Biaxial strain in its plane required for a specified ionisation energy in Bi2Te2Se (single layer)

Objective: find the biaxial strain in its plane at which the ionisation energy of Bi2Te2Se (single layer) reaches 5.53 eV, within 0.02 eV. Method: r2SCAN+D3(BJ) calculations in VASP. Runs are available only at the following settings: -2, -1, 0, +1 and +2 %.

Run 1 at 0 %: 5.63 eV. This is above the target. One run does not show which direction to go, so a second run is made at +2 %. It gives 5.78 eV. From a straight line through the two latest results, the target falls at roughly −1.3 %. The closest available setting is −1 %. It yields 5.53 eV. The result meets the target of 5.53 eV within tolerance. The search ends after three runs.